Finding the pressure that gives MnNi (CsCl type) the wanted lattice parameter a

At which pressure does the lattice parameter a of MnNi (CsCl type) come to 2.84 Å, within 0.01 Å? We answer this with MEAM calculations in LAMMPS 22 Jul 2025. We can only run the calculation at 0, 4, 8 and 16 GPa.

Our first run is at 0 GPa and gives 2.86 Å.

So far the result is too high. We know that pressure usually shortens the lattice parameters, and that points the search toward 4 GPa. The run with 4 GPa gave 2.84 Å. That falls within the tolerance, which finishes the search after two runs.